Which of the crystals that contain gallium has the formation energy we are after?

We have 10 crystals that contain gallium and want the one with a formation energy of −0.45 eV/atom, allowing 0.03 eV/atom. The formation energy is calculated with r2SCAN in VASP 6.6.1 for one candidate at a time. Each candidate comes with a known mean atomic mass, shown in this table.

```
candidate     structure  mean atomic mass (u)
GaB2SbAs2          P3m1                 60.49
AlGaSbN            Pmm2                 58.12
AlGaB2N4             Pm                 21.79
ScGaBN3           P-3m1                 27.92
Al2GaInSbAs3         Cm                 73.13
AlGa2InSb3As         Cm                 90.18
Ga2In2Te3Se        Pmm2                103.86
AlGa2AsP2         I-4m2                 50.55
Al3GaInSb5           Cm                 87.43
Al2Ga3InN6         P31m                 38.50
```

To choose the next candidate, we use a trend seen in earlier results for crystals that contain gallium: those with a higher mean atomic mass mostly have a higher formation energy. Our first run is for Ga2In2Te3Se, which gives −0.32 eV/atom. The value is too high, so we choose AlGa2InSb3As, which has a lower mean atomic mass of 90.18 u. The calculation gives −0.26 eV/atom. With AlGa2InSb3As, the result moved the wrong way. The rule of thumb does not always hold, so other things besides the mean atomic mass matter. The search continues. Since we are above the target, we move to a lower mean atomic mass and try Al2GaInSbAs3, with a mean atomic mass of 73.13 u. This gives −0.43 eV/atom. We are within the tolerance now, so the search stops here with this crystal after three runs.